**Adjusting the biaxial strain in the (0001) plane to reach a target volume per atom in ScInN2 (R-3m)**

Our goal is a volume per atom of 12.227 Å³ for ScInN2 (R-3m), within 0.040 Å³, and the setting we can change is the biaxial strain in the (0001) plane. We find it by running WC calculations in SIESTA. Before we look for an answer, keep in mind that calculations can only be run at a fixed set of settings, namely -2.4, -1.2, 0, +1.2 and +2.4 %.

As a starting point we choose 0 %, and the calculation gives 11.999 Å³.

The value so far is too low. We know that stretching a crystal usually gives it more volume, so the next setting should lie on the side this points to. We try +1.2 %, which gives 12.208 Å³.

We have reached 12.227 Å³ within the tolerance, and the search ends here.